This section follows a search for the biaxial strain in the (010) plane that brings the in-plane stress of YScN2 (C2) to 7.8 GPa, with a tolerance of 0.9 GPa, based on MACE-MPA-0+D3(BJ) runs in MACE 0.3.16. Runs are available at -2, -1, +1 and +2 % and at no other settings, which means the setting in question can only be one of these.

At -1 %, the first value obtained is -4.5 GPa. It is known that more stretching needs more tensile stress. With the current value too low, this pointed the search toward +2 %, and the run there gave 8.3 GPa. Since the value is within the tolerance, the search ends at this run, having used two runs in total. Between the runs, a value of exactly 7.8 GPa would correspond to about +1.88 %.